The aim is to find the pressure at which the lattice parameter a of Mo (bcc) equals 3.1501 Å to within 0.0020 Å. I use r2SCAN calculations carried out with VASP. I could only run calculations at 0, 2.5, 5 and 7.5 GPa, so the answer is restricted to these settings.

The initial run at 7.5 GPa gives a value of 3.1267 Å. At this point my result was too low. It is known that pressure usually shortens the lattice parameters, so the next setting I chose was 5 GPa, and it yielded 3.1355 Å. Following a straight line through the last two runs, the target should lie near 0.9 GPa. The nearest available setting, 0 GPa, gives 3.1541 Å. With the target bracketed by 0 GPa and 5 GPa, I try 2.5 GPa, which lies between the two, and find 3.1446 Å. No setting met the target. The target of 3.1501 Å lies between the results for 0 GPa and 2.5 GPa, which are neighbouring settings, but neither result is within the tolerance. The closest is 0 GPa, with 3.1541 Å. A linear interpolation between the two suggests the target would be reached at about 1.1 GPa.